# Searching among crystals of four elements for a chosen effective electron mass

The aim is to find which of 11 crystals of four elements has an effective electron mass of 0.71 mₑ, within 0.02 mₑ. The effective electron mass is calculated with rVV10 in VASP, one candidate at a time. The calculations start from structures that had previously been relaxed with PBEsol.

For each candidate, the band gap has been computed before. The following table lists these values.

| candidate | structure | band gap (eV) |
|---|---|---|
| Mg2SiGeN4 | Pc | 3.366 |
| K2CdCl2F2 | I4/mmm | 3.340 |
| ZnCdC2O6 | R32 | 3.138 |
| YSc2InN4 | I-4m2 | 0.769 |
| Mg2SiSnN4 | Pc | 2.236 |
| YScGaN3 | P3m1 | 0.835 |
| Al2GaBN4 | I-42m | 3.224 |
| AlGaIn4P6 | Cm | 0.922 |
| K2HgCl2F2 | I4/mmm | 1.725 |
| K2MgCl2F2 | I4/mmm | 4.634 |
| Ga6SbAsP4 | Cm | 0.653 |

Earlier results for crystals of four elements show that those with a larger band gap mostly have a larger effective electron mass. This trend guides the choice of the next candidate.

1. Starting with YScGaN3, we obtain 0.37 mₑ.
2. The value is below the target. The next candidate therefore has a larger band gap: ZnCdC2O6, at 3.138 eV, gives 0.71 mₑ.

The result falls within the tolerance, so this crystal is the one sought, found after two runs.